Effect of biaxial strain in the (001) plane on the volume per atom of Nb6AuPt (Pm-3)

Calculations with r2SCAN in VASP were run to find the biaxial strain in the (001) plane that brings the volume per atom of Nb6AuPt (Pm-3) to 17.29 Å³, within 0.03 Å³. At present, runs can be set up at -2.4, -1.6, -0.8 and 0 % only.

Starting at 0 %, the calculation yields 17.49 Å³. So far the value is too high. Since stretching a crystal usually gives it more volume, the next setting lies on the side that corrects this, and -1.6 % gives 17.09 Å³.

A straight line through the last two runs reaches the target at about -0.80 %. The nearest available setting is -0.8 %, which gives 17.29 Å³. The target of 17.29 Å³ is met within the tolerance, and no further runs are needed.